## Which pressure gives MoH3F3 (R3m) the effective electron mass we want

At what pressure does the effective electron mass of MoH3F3 (R3m) come to 2.44 mₑ (within 0.01 mₑ)? To find out, we ran LDA calculations in GPAW 26.7.0. All geometries were relaxed with HSE06+D3 beforehand. Runs can only be done at the following settings: 0, 4, 8 and 12 GPa.

Our first run is at 8 GPa, with a result of 2.47 mₑ.

That is too high, and from one run we cannot tell which way to go, so the second run is at 12 GPa. It gives 2.44 mₑ. This is close enough to the target of 2.44 mₑ, which ends the search after two runs.